Which of 11 crystals of space group R-3m has a density of 4.238 g/cm³, within 0.300 g/cm³? To answer this, we calculated the density of the candidates one at a time, with LDA in VASP. The following table lists the candidates together with their mean atomic mass, known in advance.

| candidate | mean atomic mass (u) |
|---|---|
| GaGeTe | 90.0 |
| Li | 6.9 |
| LuTlSe2 | 134.3 |
| TaCuN2 | 68.1 |
| PtTe | 161.3 |
| Sb | 121.8 |
| Y2Rh3Ge | 93.2 |
| GaP | 50.3 |
| Ge | 72.6 |
| CuPd | 85.0 |
| B | 10.8 |

The selection was guided by the trend seen earlier for crystals of space group R-3m, in which a higher mean atomic mass mostly comes with a higher density. For LuTlSe2, the first candidate, the density turned out to be 8.615 g/cm³. The result was too high. We therefore chose a candidate with a lower mean atomic mass, Ge with 72.6 u, and obtained 5.447 g/cm³. From a linear estimate based on the last two results we expected the target near a mean atomic mass of 49.1 u, so we took GaP, the closest remaining candidate at 50.3 u, and obtained 4.253 g/cm³. The search therefore stopped with this crystal as the one being looked for.